**Matching a target band gap among crystals that contain magnesium**

The aim is to find, among 8 crystals that contain magnesium, one whose band gap is 1.15 eV within 0.07 eV. Candidates are done one at a time, with PBE in GPAW 26.7.0. The geometries come from an earlier relaxation with rev-vdW-DF2. For all candidates the mean atomic mass is known in advance.

```
candidate	mean atomic mass (u)
MgSnO2 (Imma)	44
MgGeO2 (P4/nmm)	32
MgGe2SnTe5 (P3m1)	103
MgZnTe2 (Amm2)	86
MgPbS2 (P-6m2)	74
MgSnO2 (P4/nmm)	44
Mg4Te3Se (P4mm)	70
MgGeO2 (Cmc2_1)	32
```

Earlier results for crystals that contain magnesium show that a higher mean atomic mass mostly goes with a smaller band gap. This guides the choice among the candidates.

The first candidate is Mg4Te3Se. Its band gap comes out at 1.80 eV. The result lies above the target. Next is MgGe2SnTe5, with a higher mean atomic mass of 103 u. It gives 0.00 eV. A straight line through the last two results reaches the target at a mean atomic mass near 82 u. The closest candidate still left is MgZnTe2 (86 u), which gives 0.00 eV. That is too low. The next candidate has a lower mean atomic mass. It is MgPbS2 (P-6m2), at 74 u, and it gives 0.00 eV. The search ends without a match. The results so far and the rule behind the search put the wanted mean atomic mass between 70 u and 74 u. No untried candidate falls in that range. The closest result was for Mg4Te3Se, at 1.80 eV.